Out of 8 carbon-doped crystals we seek one whose substitution energy is 1.44 eV to within 0.06 eV, computing the substitution energy for one candidate at a time with PBE in GPAW 26.7.0. The change in volume per atom of each candidate is known from earlier calculations and is listed in the table below.

```
candidate  crystal structure                     defect  change in volume (%)
SiGe5N8                 R-3m  C-doped, cell of 28 atoms                  0.96
Hf2Si2SeS               P4mm  C-doped, cell of 24 atoms                 -1.78
Si2Ge                     Cm  C-doped, cell of 36 atoms                 -3.74
Si5Ge                  P-3m1  C-doped, cell of 36 atoms                 -3.76
AlInAsP                 P3m1  C-doped, cell of 36 atoms                 -3.32
Al4SbAsP2              P-42m  C-doped, cell of 32 atoms                 -3.41
Ge5SnN8                 R-3m  C-doped, cell of 28 atoms                  0.91
Si7Sn                  P-43m  C-doped, cell of 32 atoms                 -3.71
```

In earlier results for carbon-doped crystals, those with a larger change in volume per atom mostly also had a higher substitution energy. This trend is used to decide which candidate to try next. Candidate 1 is C-doped Si5Ge, giving 1.12 eV. Because the last result falls short of the target, C-doped AlInAsP is taken next for its larger change in volume per atom of -3.32 %. Its result is 2.18 eV. From the last two points, a straight line suggests a change in volume per atom of about -3.63 %. Among those left, C-doped Si7Sn is closest at -3.71 %. Its result is 1.44 eV. The result matches the target of 1.44 eV within the tolerance, and this crystal is the one sought. The search ends after three runs.